The target is a density of 19.8 g/cm³ for Au (fcc), with a tolerance of 0.1 g/cm³. Runs with LDA in ABINIT 10.8.3 are made at different values of the pressure until it is met. The accessible settings are limited to 0, 3, 6 and 12 GPa.

At 6 GPa, the first calculation gives 20.3 g/cm³. The value so far is too high. It is known that pressure raises the density. The next run therefore uses 0 GPa, which gives 19.8 g/cm³. This meets the target of 19.8 g/cm³ within the tolerance. Two runs were needed in total.